Selection of crystals of space group C2 by formation energy

Calculations with r2SCAN in VASP are used to search 10 crystals of space group C2 for a formation energy of −1.1339 eV/atom, within 0.0400 eV/atom. One candidate is calculated at a time. Known values of the mean atomic mass for the candidates are as follows.

```
candidate   mean atomic mass (u)
Cd4Bi6ICl                    155
ZnIn4CdSe8                    91
Si3Ge3N8                      30
AgAu2Pt3                     181
ZnGa4CdSe8                    78
AlIn3Sb2P2                    85
TiSeS                         53
ZnAl4CdSe8                    66
Zn2Pb2As3P                   100
ZrTi5C2N2                     38
```

Among crystals of space group C2, a higher mean atomic mass has in earlier results mostly gone with a higher formation energy. The choice of candidates is guided accordingly.

The first candidate is ZnGa4CdSe8, whose formation energy comes out as −0.7517 eV/atom. To lower the result, the next crystal has a lower mean atomic mass: ZrTi5C2N2, at 38 u. Its calculation gives −1.1961 eV/atom. The linear estimate based on the last two results corresponds to a mean atomic mass of approximately 44 u. The next candidate is therefore TiSeS, with 53 u, which gives −1.1473 eV/atom. The search is therefore complete, with this crystal as the result after three runs.